The target is a mean nearest-neighbour distance of 2.6209 Å for Mg2CdCu3Sb4 (P-42m). A deviation of up to 0.0050 Å is acceptable. We change the pressure and calculate with PBEsol in VASP 6.6.1. Keep in mind that only a few settings are available. They are 0, 2, 4, 6 and 8 GPa.

The first run is at 0 GPa. It gives 2.6739 Å. The current value is too high. Here the physics helps, since pressure usually brings the atoms closer together. The next setting is therefore 2 GPa. It gives 2.6463 Å. From the last two runs, a linear estimate gives about 3.8 GPa. The nearest available setting is 4 GPa. It yields 2.6225 Å. That is what we wanted. The target of 2.6209 Å is reached within the tolerance, and the search ends after three runs.